Target formation energy: a search across crystals that contain barium

This section describes how I searched 13 crystals that contain barium for a formation energy of -1.5024 eV/atom (within 0.1000 eV/atom), computing the formation energy for each candidate in turn with PBEsol in VASP.

The mean atomic mass of each candidate is already known and is listed in the following table.

| candidate | mean atomic mass (u) |
|---|---|
| Ba2LaVO6 (I4/m) | 56.05 |
| Ba2VGaO6 (Fm-3m) | 49.13 |
| Ba3Ti2TaO9 (Cmmm) | 55.51 |
| BaSrHfSnO6 (I-4) | 61.81 |
| BaNaCeAsO6 (F-43m) | 47.14 |
| BaCo2P2 (I4/mmm) | 63.43 |
| BaSr2Nb3O9 (P4/mmm) | 49.02 |
| BaZnGeSb2 (P-6m2) | 103.77 |
| BaRh2Sb2 (I4/mmm) | 117.33 |
| Ba2YTaO6 (P4/mmm) | 64.05 |
| BaTiIr6Si4 (P6/mmm) | 120.90 |
| BaSrBi4O12 (P2/m) | 69.60 |
| BaZrTe3 (P6_3/mmc) | 122.27 |

For crystals that contain barium, earlier calculations show that the formation energy mostly rises with the mean atomic mass: a higher mean atomic mass usually comes with a higher formation energy. This guided my choice.

Starting with BaTiIr6Si4, I obtain -0.5112 eV/atom.

To bring the result down, I turned to BaZnGeSb2, which has a lower mean atomic mass of 103.77 u. Its result is -0.2676 eV/atom.

The result for BaZnGeSb2 moved away from the target, contrary to the rule of thumb, so the mean atomic mass is clearly not the only factor. I continued the search from here. To bring the result down, I turned to BaSrBi4O12, which has a lower mean atomic mass of 69.60 u. Its result is -1.4493 eV/atom.

This meets the target: BaSrBi4O12 has -1.4493 eV/atom, and I stopped after three runs.